We searched for the biaxial strain in the (010) plane that brings the volume per atom of ZrTiO4 (P2/c) to 12.84 Å³ within 0.01 Å³, using PBEsol in the unnamed plane-wave code. We can run at -1, 0, +1 and +2 % and at no other setting.

At -1 %, the starting value is 12.64 Å³. The current value is too low. Stretching a crystal usually gives it more volume, so 0 % is the next choice, and it gives 12.74 Å³. A linear estimate from the last two runs puts the target at about +1.0 %, so we run the closest setting, +1 %, and get 12.84 Å³. That is within tolerance, so no further run is needed. The search took three runs.